Using SIESTA 5.4.2 with WC, candidates from 10 crystals of space group I-42d are calculated one by one until one has a Young's modulus of 53.55 GPa within 2.00 GPa.

Listed below is the mean nearest-neighbour distance for each candidate, taken from earlier calculations.

\begin{tabular}{lr}
\hline
candidate & mean nearest-neighbour distance (Å) \\
\hline
InAgS2 & 2.5010 \\
GaCuSe2 & 2.4215 \\
ZnGeAs2 & 2.4507 \\
ZnSiAs2 & 2.3954 \\
AlAgTe2 & 2.6660 \\
MgSnAs2 & 2.6324 \\
GaAgTe2 & 2.6760 \\
MgSiAs2 & 2.4398 \\
AgInTe2 & 2.7831 \\
MgGeAs2 & 2.5054 \\
\hline
\end{tabular}

The choice is guided by earlier results for crystals of space group I-42d: where the mean nearest-neighbour distance is larger, the Young's modulus is mostly lower. Starting with ZnGeAs2 gives 99.45 GPa. That is too high, so a crystal with a larger mean nearest-neighbour distance is next: GaAgTe2, whose mean nearest-neighbour distance is 2.6760 Å. It gives 42.52 GPa. Drawing a straight line through the last two points suggests a mean nearest-neighbour distance of roughly 2.6323 Å, so MgSnAs2 (2.6324 Å) is next. It gives 54.80 GPa. This crystal is the one sought, matching 53.55 GPa. The search ends after three runs.